Finding the biaxial strain in the (100) plane that gives TaCo2Rh (P4/mmm) a target maximum zone-centre phonon frequency without LO shift

Here we search for the biaxial strain in the (100) plane that brings the maximum zone-centre phonon frequency without LO shift of TaCo2Rh (P4/mmm) to 252.81 cm⁻¹ within 0.70 cm⁻¹, using PBE in SIESTA 5.4.2. Our choice is restricted to -0.75, 0, +0.75 and +1.5 %, because these are the only settings at which a run can be done.

We begin with 0 %, which gives 246.45 cm⁻¹. The result falls short of the target. To see which way to go, we make a second run at -0.75 %, giving 253.22 cm⁻¹. That is within the tolerance, and the search ends here.